## Target density of Si7C (P-43m): search over biaxial strain in the (001) plane

Runs with Tersoff in LAMMPS determine at which biaxial strain in the (001) plane the density of Si7C (P-43m) comes to 2.636 g/cm³, within 0.006 g/cm³. The available settings are limited to -4.5, -3, -1.5 and 0 %.

Starting at 0 % gives 2.553 g/cm³. The value so far is too low. Since stretching a crystal usually lowers its density, the next run uses −1.5 %, which gives 2.593 g/cm³. A straight line through the last two runs reaches the target at about −3.1 %. The nearest available setting, −3 %, gives 2.634 g/cm³. This meets the target within the tolerance. The search ends after three runs.